**Matching a prescribed minimum direct gap within a set of crystals that contain cadmium**

Among 12 crystals that contain cadmium, the aim is to find one with a minimum direct gap of 0.859 eV, within 0.040 eV, calculating one candidate at a time with r2SCAN+D4 in VASP 6.6.1. All calculations start from structures relaxed earlier with PBE. The mean atomic mass is already known for every candidate and is listed below.

| candidate | mean atomic mass (u) |
|---|---|
| Cd3TeSe2 (P3m1) | 103.80 |
| Ga2CdO4 (spinel) | 45.12 |
| Cd2HgTe3 (I-4m2) | 134.70 |
| Cd5Se2S3 (R-3m) | 81.62 |
| In2CdO4 (spinel) | 58.01 |
| Cd3Te2Se (Imm2) | 111.90 |
| CdSe (zinc blende) | 95.69 |
| BeCd2HgTe4 (Pm) | 118.10 |
| Cd2SeS (R3m) | 83.96 |
| CdTe (P3_221) | 120.00 |
| CdHg5Se6 (C2) | 132.43 |
| Ca2ZnCdO4 (P4/mmm) | 40.24 |

Earlier results for crystals that contain cadmium show that those with a higher mean atomic mass mostly have a smaller minimum direct gap. This guides the choice among the candidates.

For Cd2SeS, the first candidate, the minimum direct gap comes out as 1.062 eV. With the value too high, CdSe follows, having a higher mean atomic mass of 95.69 u. It gives 0.954 eV. Drawing a straight line through the last two results places the target near a mean atomic mass of 106.01 u. The closest remaining candidate is Cd3TeSe2, with 103.80 u, which yields 0.493 eV. Taken together, the three runs narrow the expected mean atomic mass of the wanted crystal to the range between 95.69 u and 103.80 u, with 0.859 eV as the aim. None of the candidates not yet tried lies in that range, so the search stops here. The closest value obtained was 0.954 eV, for CdSe.